Which of 11 crystals of four elements had a formation energy of -3.08 eV/atom, to within 0.10 eV/atom, was determined by calculating one candidate at a time with PBEsol in VASP 6.6.1. The following table gives the volume per atom of the candidates, as found in earlier calculations.

| candidate | volume per atom (Å³) |
|---|---|
| Ga4SbAs2P (P1) | 23.349 |
| ZnCd2Hg2Te5 (R3m) | 33.098 |
| HfTiSn2O6 (Fm-3m) | 12.750 |
| ZrHf2SnO8 (Pmmm) | 12.425 |
| Lu3Al4InO12 (R3) | 10.084 |
| CdPbS2O6 (Pm) | 13.458 |
| ZrSi3Ge2N8 (Cc) | 12.166 |
| FeNi4CuS8 (F-43m) | 14.504 |
| In2Ag2SnSb (P-4m2) | 24.438 |
| Ba3Fe2SO5 (P4/mmm) | 16.061 |
| K4TaInCl12 (R-3m) | 28.338 |

Since earlier results for crystals of four elements had mostly paired a larger volume per atom with a higher formation energy, this relation was used to pick the next candidate.

First, ZrSi3Ge2N8 was calculated, giving -0.89 eV/atom.

Since the value was above the target, the search moved to a smaller volume per atom with Lu3Al4InO12, at 10.084 Å³, which gave -3.11 eV/atom.

This crystal met the tolerance, and the search stopped after two runs.